One of 10 crystals of three elements is to be identified whose mean nearest-neighbour distance comes to 1.997 Å, within 0.030 Å. The candidates are calculated in turn with rSCAN in VASP 6.6.1.

For all candidates the mean atomic mass is available in advance. It is listed below.

| candidate | structure | mean atomic mass (u) |
|---|---|---|
| AuPdSn2 | P-31m | 135 |
| SnPb2Se3 | I4/mmm | 128 |
| LiBF4 | P-43m | 16 |
| Si3Ge5Sn2 | I-4m2 | 68 |
| Si4Sn5Pb7 | P3m1 | 135 |
| InAlSb2 | R3m | 96 |
| MnCdSe2 | R3m | 81 |
| LiNbO3 | P4mm | 30 |
| SiSn2Pb | R3m | 118 |
| Ti3InC | Pm-3m | 54 |

Earlier results for crystals of three elements show that those with a higher mean atomic mass mostly have a larger mean nearest-neighbour distance. This guides the choice of the next candidate.

1. Starting with LiBF4, one obtains 1.490 Å.
2. Since the value is too low, the search moves to a higher mean atomic mass and takes Si3Ge5Sn2 (68 u), which yields 2.471 Å.
3. Joining the two most recent results by a straight line indicates a mean atomic mass of about 43 u. Among those left, Ti3InC (54 u) lies nearest and gives 2.290 Å.
4. A straight line through the last two results places the target at a mean atomic mass of about 31 u. Of the remaining candidates, LiNbO3 comes nearest (30 u), and it gives 1.938 Å.

For the target of 1.997 Å, the required mean atomic mass lies between 30 u and 54 u, as follows from the results collected and the rule applied in the search. No untried candidate has a mean atomic mass within these bounds, so the search closes with no match. The closest result was that of LiNbO3, 1.938 Å.